The question here is at which share of Mg replaced by Cd the Poisson's ratio of MgO (rock salt) reaches 0.323, within 0.008. Calculations with MACE-MPA-0 in MACE 0.3.16 are used to answer it. Calculations can be run only at the following settings: 0, 25, 50, 75 and 100 %.

The search begins at 50 %. The result is 0.300. The value is below the target. With only one run it is not yet clear which direction raises it, so the next run is at 75 %, which gives 0.322. The run at 75 %, with 0.322, meets the target of 0.323. This took two runs in total.